Target density of NaLi2Bi3S6 (C2/m): scan over biaxial strain in the (010) plane

This search looked for the biaxial strain in the (010) plane at which NaLi2Bi3S6 (C2/m) had a density of 5.106 g/cm³, within 0.020 g/cm³. All runs used MACE-MPA-0 in MACE. Runs were limited to -1.5, 0, +1.5 and +3 %, and the answer was sought among these settings only.

At 0 %, the first calculation gave 5.210 g/cm³.

The value at that point was too high. Since stretching a crystal usually lowers its density, the next run used +3 %, which gave 4.984 g/cm³.

A straight line through the last two runs reached the target at about +1.4 %. The nearest available setting was +1.5 %, which gave 5.097 g/cm³.

This was within the tolerance, and the search ended there.